The band gap of SiC (P6_3mc) should come to 2.10 eV, within 0.02 eV. Calculations in VASP with PBEsol show at which shear strain between [11-20] and [1-100] this happens. Runs are possible only at 0, +1.2, +2.4 and +3.6 %.

The first try uses +2.4 % and yields 1.91 eV.

The result falls short of the target. With one run the direction is unknown, so the next run uses +3.6 %, which gives 1.79 eV.

A straight line through the last two results puts the target at roughly +0.5 %. At 0 %, the nearest setting available, the value is 2.11 eV.

This meets the target of 2.10 eV within the tolerance, and the search stops.